Using MS2 in GPAW 26.7.0, we calculate the minimum direct gap of 13 crystals that contain hydrogen one by one until we find a minimum direct gap of 3.79 eV within 0.10 eV. The mean atomic mass is already known for every candidate and is listed below.

```
candidate,structure,mean atomic mass (u)
SrGaGeH,P3m1,58
SrAlGeH,P3m1,47
BaGaGeH,P3m1,70
RbH,P6_3/mmc,43
RbH,rock salt,43
SrGaSiH,P3m1,47
ScHF2,P4/mmm,21
BaAlGeH,P3m1,59
KH,rock salt,20
Li3AlH6,R-3,5
MgH2,rutile,9
InHF2,P4/mmm,38
LaH2F,P6/mmm,40
```

Previous results for crystals that contain hydrogen indicate that the minimum direct gap is mostly smaller when the mean atomic mass is higher. That helps us choose among the candidates.

1. Our first candidate, BaGaGeH, gives 0.33 eV.
2. The result is below target, so ScHF2, with a lower mean atomic mass of 21 u, is next. It gives 3.81 eV.

The search ends here, since this is the crystal we wanted.